Here the share of Zn replaced by Hg is varied until the shear modulus of ZnSe (zinc blende) comes to 28.8 GPa, allowing 0.7 GPa either way. Each run is a PBEsol calculation in VASP 6.6.1. Runs can be set up at 0, 25, 50, 75 and 100 %, but not at any setting other than these.

At 100 % the result is 14.2 GPa.
At an end of the range, the first value was too low. There is nothing further out to try, so the search steps inward to 75 %, where the value is 16.7 GPa.
The direction was right, but the step was too short. At 50 % the result is 19.6 GPa.
The last step went the right way but not far enough, so the next run is at 25 %, further on. It gives 23.5 GPa.
That moved in the right direction but not far enough. Going further, to 0 %, gives 29.1 GPa.
So 0 % does the job, giving 29.1 GPa. That took five runs altogether.
Between the runs, an interpolation gives about 1.3 % as the setting for exactly 28.8 GPa.